**MgZn2CdTe4 (Cm): the biaxial strain in the (001) plane that gives a wanted band gap**

Question: which biaxial strain in the (001) plane gives MgZn2CdTe4 (Cm) a band gap of 1.48 eV, to within 0.01 eV? Runs with VASP at the r2SCAN level settle it. All crystal structures had been relaxed with PBE before these calculations. The possible settings are 0, +0.75, +1.5 and +2.25 %, and no others.

Starting at 0 %, we obtain 1.63 eV.

With the first run at an extreme setting and its value too high, the search can only continue to one side. +1.5 % gives 1.55 eV.

A linear estimate from the last two runs puts the target at about +2.81 %, so we run the closest setting, +2.25 %, and get 1.48 eV.

The result is within tolerance, which ends the search after three runs.